We seek, among 10 crystals that contain tin, a crystal whose maximum zone-centre phonon frequency without LO shift is 333.49 cm⁻¹ to within 20.00 cm⁻¹. Each candidate is calculated in turn using LDA in CP2K. For each candidate, the mean nearest-neighbour distance from earlier calculations is:

```json
[
  {"candidate": "TiSnS4", "structure": "Imma", "mean nearest-neighbour distance (Å)": 2.43},
  {"candidate": "CdSn2PbS4", "structure": "C2/m", "mean nearest-neighbour distance (Å)": 2.76},
  {"candidate": "GeSnTeSe", "structure": "P4/mmm", "mean nearest-neighbour distance (Å)": 2.94},
  {"candidate": "SiSn2C", "structure": "P-4m2", "mean nearest-neighbour distance (Å)": 2.30},
  {"candidate": "Ge3SnTe4", "structure": "C2/m", "mean nearest-neighbour distance (Å)": 2.95},
  {"candidate": "Zn2Sn3O5", "structure": "I4/mmm", "mean nearest-neighbour distance (Å)": 2.06},
  {"candidate": "SnPbO3", "structure": "P4mm", "mean nearest-neighbour distance (Å)": 2.10},
  {"candidate": "Si2Sn", "structure": "Imm2", "mean nearest-neighbour distance (Å)": 2.41},
  {"candidate": "TiSnSe2S2", "structure": "C2/m", "mean nearest-neighbour distance (Å)": 2.50},
  {"candidate": "SnPb3Te4", "structure": "Pm-3m", "mean nearest-neighbour distance (Å)": 3.16}
]
```

In earlier results for crystals that contain tin, crystals with a larger mean nearest-neighbour distance mostly have a lower maximum zone-centre phonon frequency without LO shift. This rule, which applies to crystals that contain tin, directs the search.

1. The first run concerns SnPbO3 and gives 644.76 cm⁻¹.
2. The value exceeds the target, so the choice moves to a larger mean nearest-neighbour distance. CdSn2PbS4 (2.76 Å) gives 240.62 cm⁻¹.
3. The line through the two most recent results reaches the target near a mean nearest-neighbour distance of 2.61 Å. We take TiSnSe2S2 (2.50 Å) and obtain 329.09 cm⁻¹.

This crystal is the one sought, and the search ends.